The question: at which share of As replaced by Sb does the mean nearest-neighbour distance of Ga2In3As2P3 (Cm) reach 2.523 Å, within 0.003 Å? Calculations with PET-MAD-S 1.6 in UPET answer it. Only the settings 0, 25, 50, 75 and 100 % are open to us.

The starting point is 25 %. There the value is 2.498 Å. We are below the target. To learn the direction, a second run is needed. At 0 % it gives 2.482 Å. Draw a straight line through the last two results. It meets the target near 64 %. We run the nearest setting, 75 %, and get 2.523 Å. The result is close enough to 2.523 Å. The search is complete after three runs.

All runs so far are collected below in the order in which they were carried out.

```
share replaced (%)  mean nearest-neighbour distance (Å)
25                                                2.498
0                                                 2.482
75                                                2.523
```